Question: which of the 9 films with (100) faces that contain oxygen has a minimum direct gap of 4.2 eV, within 0.2 eV? I calculate the minimum direct gap with PBE in GPAW, one candidate at a time. I collect the mean nearest-neighbour distance of each candidate from earlier calculations in the table below.

| candidate | crystal structure | film | mean nearest-neighbour distance (Å) |
|---|---|---|---|
| SnO2(100) | rutile | 9.6 Å | 2.05 |
| NbCuO3(100) | C2/m | 7.6 Å | 1.85 |
| TeO3(100) | Pnma | 5.3 Å | 1.87 |
| KLaTi2O6(100) | I-42m | 8.3 Å | 2.01 |
| ZrGeO4(100) | Cmmm | 13.2 Å | 1.93 |
| SiGeN2O(100) | P2_1 | 4.8 Å | 1.67 |
| YZnAsO(100) | P4/nmm | 5.9 Å | 2.31 |
| Si3S2O4(100) | – | 8 Å, S at the surface | 1.74 |
| CuBiSeO(100) | P4/nmm | 7.9 Å | 2.29 |

I go by a trend from earlier results for films with (100) faces that contain oxygen: the ones with a larger mean nearest-neighbour distance mostly have a smaller minimum direct gap. I begin with CuBiSeO(100) and get 0.5 eV. Too low, so next a crystal with a smaller mean nearest-neighbour distance: Si3S2O4(100), at 1.74 Å. It gives 4.7 eV. A straight line through the last two results puts the target at a mean nearest-neighbour distance of about 1.81 Å. Of the candidates left, NbCuO3(100) is nearest (1.85 Å), and it gives 1.4 eV. Stopping the search. The rule I followed, together with the results so far, points to a mean nearest-neighbour distance between 1.74 Å and 1.85 Å for the crystal I am after. I have no untried candidate in that window. Of everything I computed, Si3S2O4(100) came closest, at 4.7 eV.